**Step by step: reaching a chosen volume per atom in WSO (Cmmm) by changing the strain along [100] under uniaxial stress**

Our question is simple to state: what strain along [100] under uniaxial stress brings the volume per atom of WSO (Cmmm) to 14.128 Å³, to within 0.010 Å³? Calculations with PBEsol in VASP 6.6.1 will tell us. Runs are available at -1, 0, +1 and +2 % and at no other settings.

We start at -1 % and get 14.068 Å³. A value that is too low can be corrected with some basic physics: stretching a crystal usually gives it more volume. So we move to +1 %. This gives 14.199 Å³. Drawing a straight line through the last two results, we expect the target near -0.1 %. We run at 0 %, the closest setting we can use, and get 14.128 Å³. That result is close enough to 14.128 Å³, and we can stop.